We search among 10 crystals of space group R3m for one with a formation energy of −0.444 eV/atom within 0.020 eV/atom, computing one candidate at a time with PBEsol in the unnamed code.

Each candidate comes with a known mean atomic mass, as listed here:

| candidate | mean atomic mass (u) |
|---|---|
| Al3Ga2SbAs4 | 64.18 |
| Zn2Pb2As3P | 100.11 |
| Tl3AsSe3 | 132.14 |
| MgAl4As4Se | 51.09 |
| ZrTiSi | 55.73 |
| AlGa2InAs4 | 72.62 |
| GaIn3As4 | 89.23 |
| Ti3AlRu8 | 81.60 |
| GaInBiSb | 128.82 |
| Ge4Sn5Pb | 109.13 |

The choice follows a trend seen in earlier results for crystals of space group R3m. Those with a higher mean atomic mass mostly also have a higher formation energy. We begin with GaIn3As4 and find −0.206 eV/atom. This is too high, so we take a crystal with a lower mean atomic mass next: ZrTiSi, whose mean atomic mass is 55.73 u. It gives −0.290 eV/atom. Too high. Next comes MgAl4As4Se, with a lower mean atomic mass of 51.09 u. We obtain −0.569 eV/atom. We end the search after three runs with no crystal found. Applied to the values obtained, the rule that guides the search requires a mean atomic mass between 51.09 u and 55.73 u. All untried candidates lie outside this window. The closest value is MgAl4As4Se's, −0.569 eV/atom.